# Selecting from films that contain aluminium by surface energy

The question is which of 13 films that contain aluminium has a surface energy of 1.79 J/m² within 0.03 J/m². To answer it, we calculate the surface energy with EAM in LAMMPS, taking the candidates one by one. From earlier calculations we already know the mean nearest-neighbour distance of each candidate, as listed in the following table.

| candidate | crystal structure | film | mean nearest-neighbour distance (Å) |
|---|---|---|---|
| AlNi(11-20) | R-3m | 4.1 Å | 2.49 |
| TaAl2Ni(100) | I-4m2 | 3.8 Å | 2.63 |
| TiTaAl8(110) | P2/m | 10.2 Å | 2.76 |
| AlCu5(001) | P2/m | 6.3 Å | 2.55 |
| Al6Cu(100) | C2/m | 5.6 Å | 2.61 |
| Al4Ni3(001) | C2/m | 4.6 Å | 2.37 |
| Al3Ni2(0001) | P-3m1 | 14.6 Å | 2.43 |
| Al5Ag2(11-20) | R-3m | 7.2 Å | 2.78 |
| TiAlCu2(110) | P4mm | 4.1 Å | 2.59 |
| AlFeCo2(110) | P4/mmm | 8.1 Å | 2.46 |
| Al3CoNi2(10-10) | P-3m1 | 10.5 Å | 2.43 |
| Al2Cu(111) | antifluorite | 13.2 Å | 2.45 |
| Al2NiAg(010) | C2/m | 4.3 Å | 2.64 |

For films that contain aluminium, earlier results suggest that the mean nearest-neighbour distance and the surface energy tend to move in opposite directions: a larger mean nearest-neighbour distance mostly comes with a lower surface energy. This helps us choose among the candidates.

The first candidate is Al5Ag2(11-20), and the calculation gives a surface energy of 1.07 J/m². To raise the result, a candidate with a smaller mean nearest-neighbour distance is selected: AlCu5(001) (2.55 Å), giving 1.30 J/m². As the last result is too low, we pick Al3CoNi2(10-10), whose mean nearest-neighbour distance of 2.43 Å is smaller, and find 2.57 J/m². By a linear estimate from the last two results, the target should lie at a mean nearest-neighbour distance of about 2.50 Å. The candidate left that comes nearest is AlNi(11-20), with 2.49 Å, and its result is 1.81 J/m². With this result inside the tolerance, we have found the crystal we were looking for.